We search among 14 crystals that contain arsenic for one with an elastic constant C13 of 49.70 GPa. A difference of 5.00 GPa is allowed. Each candidate is calculated in turn with PBEsol in the unnamed code.

The table shows the mean nearest-neighbour distance for each candidate. These values come from earlier calculations.

```
candidate    structure  mean nearest-neighbour distance (Å)
Al3In2As2P3        R3m                                 2.43
Al3B2AsP4          R3m                                 2.16
Al4SbAs2P          R3m                                 2.45
Al7Sb2As2P3        R3m                                 2.44
Ga3InSb2As2       P3m1                                 2.56
Sc5As4Se          I4/m                                 2.68
B3AsPN            P3m1                                 1.80
Sc2Al2As3N      I4/mmm                                 2.32
MgSiAs2          I-42d                                 2.42
Th2AsIO2          P4mm                                 2.62
ZrHfAsC           P3m1                                 2.42
CdAs2           I4_122                                 2.53
Ga2InSbAs2        P3m1                                 2.54
Ti2AsC            R-3m                                 2.27
```

Earlier results hold a useful hint for crystals that contain arsenic. Those with a larger mean nearest-neighbour distance tend to have a lower elastic constant C13. So the mean nearest-neighbour distance guides the search. The search begins with B3AsPN, which gives 63.88 GPa. The result is too high. A crystal with a larger mean nearest-neighbour distance should help. We choose Al3B2AsP4, at 2.16 Å, and get 52.37 GPa. This crystal meets the target of 49.70 GPa. The search ends after two runs.